We ask at which strain along [0001] under uniaxial stress the transverse strain of K3Au3Sb2 (R-3m) reaches 0.56 %, within 0.05 %. PBE calculations in VASP answer this. Calculations are available only at -1.5, -0.75, +0.75 and +1.5 %.

Run one uses -0.75 % and gives 0.27 %. Because a crystal that is stretched in one direction usually shrinks across it, a result that is too low points to -1.5 %. That setting gives 0.56 %. It matches the target of 0.56 % within the tolerance. No further runs are needed.